The task is to find, among 13 films that contain silicon, a crystal whose work function is 3.7 eV within 0.1 eV. We use PBE in CP2K and calculate one candidate after the other. The following table shows the mean nearest-neighbour distance for all candidates, known from earlier calculations.

```
candidate           crystal structure                     film  mean nearest-neighbour distance (Å)
Zr3Ti2Si10(001)                     –   9 Å, Ti at the surface                                2.514
MoSiGe(100)                      Cmmm                    9.3 Å                                2.580
Ta10Si2C3S5(11-20)                  –   8 Å, Si at the surface                                2.278
CoPtSi2(001)                     P2_1                   14.1 Å                                2.362
Pt2Si(100)                     I4/mmm                    7.9 Å                                2.461
TiVSi4(010)                      Amm2                    6.9 Å                                2.454
HfSi(010)                        Pnma                    7.5 Å                                2.544
CoSi(001)                       P2_13                   11.1 Å                                2.310
Ta3Si5Ge(001)                       –  13 Å, Si at the surface                                2.568
Ni3SiGe2(001)                       –   9 Å, Si at the surface                                2.332
ZrHfSi2(100)                   P2_1/m                   10.6 Å                                2.622
WSi2(0001)                     P6_422                    4.4 Å                                2.543
CoNiSi2(100)                     P2_1                   13.2 Å                                2.288
```

Among films that contain silicon, earlier results show the work function mostly falling as the mean nearest-neighbour distance rises: a larger mean nearest-neighbour distance usually means a smaller work function. This guides the search.

The first candidate is Zr3Ti2Si10(001), and its work function comes out as 4.7 eV.

That is too high, so the next candidate should have a larger mean nearest-neighbour distance: ZrHfSi2(100), with 2.622 Å. It gives 3.8 eV.

This lies within the tolerance of the target, so we have found our crystal.